Matching a target substitution energy within mercury-doped crystals

Among 13 mercury-doped crystals, we searched for one with a substitution energy of 3.2 eV, within 0.2 eV, calculating the substitution energy with r2SCAN in the unnamed plane-wave code for one candidate at a time. Prior calculations supplied the distance to the site's neighbours for the candidates, which is tabulated as follows.

```json
[
  {"candidate": "InAs", "crystal structure": "rock salt", "defect": "Hg-doped, cell of 32 atoms", "mean distance to neighbours (Å)": 2.89},
  {"candidate": "Ga4CdO7", "crystal structure": "C2/c", "defect": "Hg-doped, cell of 24 atoms", "mean distance to neighbours (Å)": 2.19},
  {"candidate": "AuPt", "crystal structure": "WC type", "defect": "Hg-doped, cell of 36 atoms", "mean distance to neighbours (Å)": 2.86},
  {"candidate": "In4Sb3As", "crystal structure": "P-43m", "defect": "Hg-doped, cell of 32 atoms", "mean distance to neighbours (Å)": 2.77},
  {"candidate": "Ga3AlAs4", "crystal structure": "Pm-3m", "defect": "Hg-doped, cell of 32 atoms", "mean distance to neighbours (Å)": 2.80},
  {"candidate": "CdSiAs2", "crystal structure": "I-42d", "defect": "Hg-doped, cell of 40 atoms", "mean distance to neighbours (Å)": 2.65},
  {"candidate": "TaAl3", "crystal structure": "I4/mmm", "defect": "Hg-doped, cell of 36 atoms", "mean distance to neighbours (Å)": 2.86},
  {"candidate": "Ga2Se3", "crystal structure": "Cc", "defect": "Hg-doped, cell of 50 atoms", "mean distance to neighbours (Å)": 2.66},
  {"candidate": "ZnAg2SiO4", "crystal structure": "Pc", "defect": "Hg-doped, cell of 32 atoms", "mean distance to neighbours (Å)": 2.23},
  {"candidate": "ZnAg2I4", "crystal structure": "Pmn2_1", "defect": "Hg-doped, cell of 28 atoms", "mean distance to neighbours (Å)": 2.83},
  {"candidate": "Ag3Br2Cl", "crystal structure": "P-3m1", "defect": "Hg-doped, cell of 24 atoms", "mean distance to neighbours (Å)": 3.00},
  {"candidate": "InBO3", "crystal structure": "R-3c", "defect": "Hg-doped, cell of 40 atoms", "mean distance to neighbours (Å)": 2.01},
  {"candidate": "AlAgSe2", "crystal structure": "I2_12_12_1", "defect": "Hg-doped, −1.5% biaxial strain in the (100) plane, cell of 32 atoms", "mean distance to neighbours (Å)": 2.82}
]
```

Among mercury-doped crystals, a larger distance to the site's neighbours had mostly gone with a lower substitution energy in earlier results, and this was used to select the next candidate.

The calculation for Hg-doped Ga4CdO7, the first candidate, yielded 6.3 eV. Since the value exceeded the target, the next candidate was chosen with a larger distance to the site's neighbours. The calculation for Hg-doped CdSiAs2 (2.65 Å) yielded 0.6 eV. To raise the result, we selected Hg-doped ZnAg2SiO4, whose distance to the site's neighbours of 2.23 Å was smaller, and obtained 3.1 eV. The search among crystals ended here, as this candidate matched the target within the tolerance.